Finding the pressure that gives NaCNO (R3m) a target density

I look for the pressure at which the density of NaCNO (R3m) comes to 2.30 g/cm³, within 0.02 g/cm³, using r2SCAN in GPAW. I could only run the calculations at 0, 2.5, 5 and 7.5 GPa.

At 0 GPa, the first result is 1.94 g/cm³. Because pressure raises the density and the current value is too low, the next setting to try is 5 GPa. It gives 2.21 g/cm³.

Drawing a straight line through the last two results, I expect the target at about 6.7 GPa. At 7.5 GPa, the nearest setting, I get 2.31 g/cm³. This result is within the tolerance, which ends the search after three runs.